**Finding the pressure that gives HfSn3SeS7 (P3m1) a chosen lattice parameter a**

For HfSn3SeS7 (P3m1), the question is at which pressure the lattice parameter a reaches 3.6718 Å, within 0.0030 Å. Calculations with SevenNet-0+D3(BJ) in SevenNet 0.13.0 answer it one run at a time. Only the following settings can be computed: 0, 1.5, 3, 4.5 and 6 GPa.

A first calculation at 3 GPa yields 3.6350 Å. With the current result too low, physics offers a clear hint: pressure usually shortens the lattice parameters. Following that hint, the search moves to 1.5 GPa, which gives 3.6527 Å. A linear estimate from the last two runs puts the target near -0.1 GPa. The nearest setting we can use is 0 GPa, and it yields 3.6723 Å. This is close enough to the target of 3.6718 Å, so the search stops after three runs.